## Matching a chosen bulk modulus among crystals of space group Imm2: a worked exercise

Exercise: search 9 crystals of space group Imm2 for a bulk modulus of 286 GPa. The tolerance is 10 GPa. We calculate one candidate at a time with PBE in the unnamed plane-wave code. For each candidate, the volume per atom is known from earlier work. We list them here.

| candidate | volume per atom (Å³) |
|---|---|
| SrZrGa2Ag2 | 22.2 |
| LuYAl2O6 | 10.3 |
| TaNb2CN2 | 11.0 |
| Cs3Rb2Ca2As3 | 39.3 |
| AlGa2Sb3 | 30.0 |
| In5As3P2 | 28.3 |
| TaVN2 | 9.9 |
| ZnCd4Se5 | 28.4 |
| Al2Ga3SbAs4 | 24.9 |

Among crystals of space group Imm2, a larger volume per atom mostly goes with a lower bulk modulus. This is known from earlier results. It helps us choose the next candidate.

First we take ZnCd4Se5. Its bulk modulus is 47 GPa. This is too low. So we choose a crystal with a smaller volume per atom: TaVN2, with 9.9 Å³. It gives 326 GPa. A linear estimate from the last two results suggests a volume per atom of about 12.6 Å³. Among those left, TaNb2CN2 is nearest, at 11.0 Å³. Its result is 291 GPa. The value matches the target within the tolerance. This crystal is the one sought, found after three runs.